The study seeks the biaxial strain in the (0001) plane at which Al4C3 (R-3m) has a density of 2.913 g/cm³, within 0.004 g/cm³. We run MACE-MPA-0 in MACE to find it. Runs are available at -1, -0.5, 0, +0.5 and +1 % and at no other setting.

The search begins at 0 %, which gives 2.934 g/cm³. With the value too high, the study turns to the side that the physics favours, because stretching a crystal usually lowers its density. It runs +0.5 % and obtains 2.913 g/cm³. The result lies within the tolerance, which ends the search after two runs.